**Picking one crystal from crystals that contain zirconium by its band gap**

Using PBEsol in GPAW 26.7.0, candidates from 12 crystals that contain zirconium are calculated in turn to find a band gap of 3.4 eV, within 0.1 eV. These calculations use structures previously relaxed with r2SCAN.

Known mean atomic mass of each candidate:

| candidate | structure | mean atomic mass (u) |
|---|---|---|
| ZrSi2GeO8 | Pm | 29.00 |
| ZrTiO4 | I-4m2 | 33.85 |
| ZrHf2Al | Pmm2 | 118.80 |
| BaZr2PbO6 | Cmcm | 62.30 |
| ZrTiTa2Si4 | Pm | 76.67 |
| PbZrO3 | cubic perovskite | 69.28 |
| ZrCdCu2Se4 | I-42m | 80.83 |
| Ba3ZrTi2O9 | Cmmm | 49.53 |
| ZrHfW2S8 | C2/m | 74.49 |
| ZrTiSnPb3O9 | Cm | 68.23 |
| ZrGeO4 | P4/nbm | 37.98 |
| BaSrZr2O6 | Cmcm | 50.34 |

Guide for the choice: in earlier results for crystals that contain zirconium, mean atomic mass and band gap mostly move in opposite directions, a higher mean atomic mass with a smaller band gap.

The first candidate is ZrTiSnPb3O9. Its band gap comes out as 2.5 eV. That is below the target, so the next candidate should have a lower mean atomic mass: BaSrZr2O6, whose mean atomic mass is 50.34 u. It gives 3.3 eV. The search ends here, with this crystal as the answer.